This part of the work searches over pressure for MgZnF4 (I4_1/amd) until its band gap matches 8.095 eV to within 0.010 eV, using GLLB-SC calculations in GPAW 26.7.0. The crystal structures were relaxed beforehand with PBE. For now, the set of settings we can run is limited to 0, 2.5, 5 and 7.5 GPa.

The first run, at 0 GPa, gives 7.995 eV. A value that is too low from the very end of the range narrows things down to one side. Our next run therefore used 5 GPa, and it returned 8.211 eV.

Drawing a straight line through the last two results puts the target near 2.3 GPa. We ran the closest available setting, 2.5 GPa, and got 8.098 eV. This meets the target of 8.095 eV within the tolerance, and the search is finished.

The runs above are summed up in the table that follows, in the order we ran them.

```
pressure (GPa)  band gap (eV)
0                       7.995
5                       8.211
2.5                     8.098
```